Among 9 crystals that contain tungsten, I looked for one with a minimum direct gap of 3.651 eV within 0.100 eV, calculating the minimum direct gap with r2SCAN in GPAW for one candidate at a time. I took the crystal structures from earlier relaxations performed with PBE. I list below the mean atomic mass of each candidate, which is known in advance.

```
candidate  structure  mean atomic mass (u)
Mg2WGeO6          R3                 40.11
TiWO5           I4mm                 44.53
WSnO5           I4mm                 54.65
Al5GaWO12         P1                 30.55
ZrWO5           I4mm                 50.72
Li6WSiO8          Pm                 23.85
WMoO6         P4/mmm                 46.97
Al5InWO12         P1                 32.92
Na2WO4        spinel                 41.97
```

I chose candidates using a trend seen in earlier results for crystals that contain tungsten: those with a higher mean atomic mass mostly have a smaller minimum direct gap.

1. I started the search with ZrWO5, whose minimum direct gap came out as 1.796 eV.
2. Since the result is below the target, the next candidate was Mg2WGeO6, with a lower mean atomic mass of 40.11 u. This gave 2.161 eV.
3. This is too low, so I turned to a crystal with a lower mean atomic mass: Al5GaWO12, whose mean atomic mass is 30.55 u. It gave 3.461 eV.
4. That is too low. Moving to a lower mean atomic mass, I calculated Li6WSiO8, whose mean atomic mass is 23.85 u, and found 3.689 eV.

With this result inside the tolerance, I identified this crystal as the one sought.